The aim is to locate the share of Rb replaced by Cs for which RbAsO2 (Pbcm) has a volume per atom of 22.998 Å³, accurate to 0.200 Å³, and MACE 0.3.16 calculations at the MACE-MPA-0+D3(BJ) level serve this purpose. Only the settings 0, 25, 50, 75 and 100 % are accessible to the calculations, which restricts the comparison to these points.

The first run, at 75 %, gives 22.023 Å³. Being too low, the value calls for a second run to find the direction, and at 100 % this yields 22.878 Å³. Since this meets the target of 22.998 Å³ within the tolerance, the search ended here, having required two runs in all.